Calculations with r2SCAN+rVV10 in the unnamed plane-wave code are used to find the pressure at which the lattice parameter a of H3C4S2NO (P-1) comes to 4.49 Å, to within 0.01 Å. Calculations are available only at 0, 1.5, 3 and 6 GPa.

Starting at 0 GPa, the calculation gives 4.71 Å.

Because pressure usually shortens the lattice parameters, a value that is too high points to 3 GPa as the next setting. This run gives 4.49 Å.

The result meets the target of 4.49 Å within the tolerance, so the search stops after two runs.